Among 10 crystals of three elements, one with an effective hole mass of 2.0 mₑ within 0.1 mₑ is sought. The calculations use PBE in VASP, one candidate at a time. All structures come from an earlier relaxation with PBEsol. Listed here is band gap for the candidates, as found in earlier calculations.

```json
[
  {"candidate": "Sr4Sb2O (I4/mmm)", "band gap (eV)": 0.902},
  {"candidate": "CeHfO4 (P4/nmm)", "band gap (eV)": 1.916},
  {"candidate": "SiGe3O8 (C2)", "band gap (eV)": 3.802},
  {"candidate": "GeSeS (C2)", "band gap (eV)": 1.717},
  {"candidate": "CsRbO2 (Imm2)", "band gap (eV)": 1.853},
  {"candidate": "NaInS2 (Pna2_1)", "band gap (eV)": 2.187},
  {"candidate": "Zn2TeS (P-4m2)", "band gap (eV)": 1.021},
  {"candidate": "AlGa5N6 (R3)", "band gap (eV)": 2.300},
  {"candidate": "CaMgO4 (P2_1/c)", "band gap (eV)": 3.590},
  {"candidate": "Cu4SeO (P-43m)", "band gap (eV)": 1.163}
]
```

For crystals of three elements, earlier results indicate that effective hole mass is mostly larger where band gap is larger. The search uses this to pick candidates.

1. Starting with Cu4SeO, the calculation gives 0.5 mₑ.
2. Since the result is too low, AlGa5N6 is chosen next for its larger band gap of 2.300 eV, and it gives 0.5 mₑ.
3. The value lies below the target. A candidate with a larger band gap is needed. SiGe3O8, at 3.802 eV, gives 2.8 mₑ.
4. Next, CaMgO4 is chosen, since its band gap of 3.590 eV lies nearest to the 3.280 eV given by a straight line through the last two results. It gives 2.0 mₑ.

This crystal is the one that was looked for, and the search ends here.